### Setting the maximum zone-centre phonon frequency without LO shift of ZrSiC2 (P3m1) through the choice of biaxial strain in the (0001) plane

At which biaxial strain in the (0001) plane does the maximum zone-centre phonon frequency without LO shift of ZrSiC2 (P3m1) reach 814 cm⁻¹, within 1 cm⁻¹? PBEsol calculations in the unnamed code answer this. Calculations are limited to the settings -1.6, -0.8, 0, +0.8 and +1.6 %.

A first calculation at 0 % yields 823 cm⁻¹. The result is above the target, and the direction to move is not yet known. A run at -1.6 % gives 834 cm⁻¹. From a straight line through the last two points, the target lies at about +1.31 %. At +1.6 %, the nearest available setting, the run gives 814 cm⁻¹. The result is close enough to 814 cm⁻¹, and the search ends here.

The table lists all runs described above in the order in which they were made.

| strain (%) | max. phonon at Γ, no LO shift (cm⁻¹) |
|---|---|
| 0 | 823 |
| -1.6 | 834 |
| 1.6 | 814 |